Question: what strain along [010] under uniaxial stress gives Al3As2P (Cmc2_1) a volume per atom of 22.56 Å³, within 0.03 Å³? The runs below use PET-OMat-S as implemented in UPET. Available settings: -1.5, 0, +1.5 and +3 %. Calculations at other settings are not possible.

I start at +1.5 % and obtain 22.76 Å³. My current result is too high, and stretching a crystal usually gives it more volume. I therefore chose −1.5 % and obtained 22.40 Å³. Fitting a straight line to the last two runs, I expect the target near −0.2 %. The run at 0 %, the nearest option, gives 22.58 Å³. It matches the target of 22.56 Å³ within the tolerance. Search complete.

I summarise all of these runs in the following table, in the order made.

| strain (%) | volume per atom (Å³) |
|---|---|
| 1.5 | 22.76 |
| −1.5 | 22.40 |
| 0 | 22.58 |